Search for a target maximum zone-centre phonon frequency without LO shift among crystals of space group I4/mmm

Which of 8 crystals of space group I4/mmm has a maximum zone-centre phonon frequency without LO shift of 1059.5 cm⁻¹, within 20.0 cm⁻¹? The maximum zone-centre phonon frequency without LO shift is calculated for one candidate at a time with PBEsol in CP2K 2026.2.

The candidates, with their known mean atomic mass:

```
candidate,mean atomic mass (u)
Hf2Cu,140
CaRh2P2,62
SrRh2P2,71
LaB2,54
CuPt2,151
TaGe2,109
BaRh2P2,81
ScRe5Sn2C2,124
```

The choice is guided by earlier results for crystals of space group I4/mmm, in which the maximum zone-centre phonon frequency without LO shift is mostly lower where the mean atomic mass is higher.

The first calculation, of CaRh2P2, yields 433.1 cm⁻¹.

Since the value is too low, LaB2 follows, with its lower mean atomic mass of 54 u. The result is 1068.3 cm⁻¹.

It is thus the crystal sought, found after two runs.